### Setting the lattice parameter b of SiGe (Ama2) by varying the share of Ge replaced by C

At which share of Ge replaced by C does the lattice parameter b of SiGe (Ama2) reach 9.5876 Å, within 0.1000 Å? Runs with PBE in VASP answer this. The available settings are 0, 25, 50, 75 and 100 %. No other setting can be run.

A first run at 25 % yields 10.6422 Å. Since the result is too high and a single run says nothing about direction, 75 % is tried next. The result is 9.6223 Å. That result is within the tolerance, and the search stops after two runs.